# Finding the right pressure for the change in volume per atom of RbNbF3 (cubic perovskite)

Which pressure puts the change in volume per atom of RbNbF3 (cubic perovskite) at -11.981 %, allowing 0.500 % either way? Runs with PET-MAD-S 1.6 in UPET 0.3.1 provide the answer. The calculations could be run only at 4, 8, 12 and 16 GPa.

The first run, at 4 GPa, gives -5.324 %. The first run sat at one end of the range of settings, and its result came out too high. That leaves settings on one side only. The next run, at 12 GPa, gives -12.106 %. That counts as a match for -11.981 %. The search stops after two runs.